The aim is to find the share of Si replaced by Sn at which WSi2 (P6_222) has a maximum gap near the Fermi level of 0.327 eV, to within 0.030 eV. The runs use HISS in the unnamed plane-wave code. We can only run the calculations at 0, 2.78, 5.56 and 16.67 %.

At 0 %, the first result is 0.490 eV.

The value from the first run, made at the extreme setting, is too high. With only one direction left, we take 2.78 % next. The result is 0.467 eV.

Following a straight line through the two latest results, the target should lie near 19.7 %. The run at 16.67 %, the nearest setting, gives 0.261 eV.

Between 2.78 % and 16.67 % the value crosses the target, so we place the next run at 5.56 %. The result is 0.408 eV.

The target of 0.327 eV lies between the results for 5.56 % and 16.67 %, which are neighbouring settings, but neither result is within the tolerance. The closest is 16.67 %, with 0.261 eV. A straight line between the two results reaches the target at about 11.7 %.